Among 9 crystals of space group P3m1, the task is to identify a crystal whose effective hole mass equals 1.23 mₑ within 0.04 mₑ. Each candidate in turn is calculated with PBE in VASP.

Earlier calculations give the band gap for each candidate, as shown in the following table.

```
candidate	band gap (eV)
K2NaNb3S9	0.506
ScAlB2N4	1.949
Mg3Cd3Te5Se	1.158
MgNiO2	0.659
LaLuY2O6	3.962
Li3LaSbP	0.348
BeCd2TeSe2	0.919
YAl5N6	2.550
Al3InN4	1.325
```

For crystals of space group P3m1, it is known from earlier results that the band gap and the effective hole mass mostly rise together: those with a larger band gap tend to have a larger effective hole mass. This served as a guide in choosing.

1. The first calculation is made for Li3LaSbP and gives 0.30 mₑ.
2. The value falls short of the target, and the search therefore moves to a larger band gap. For YAl5N6, with a band gap of 2.550 eV, the result is 0.93 mₑ.
3. The last two results define a straight line that reaches the target at a band gap of about 3.599 eV. Of the candidates not yet calculated, LaLuY2O6 (3.962 eV) is closest, and its result is 1.22 mₑ.

The result agrees with the target of 1.23 mₑ within the tolerance, and the search among the crystals ends here.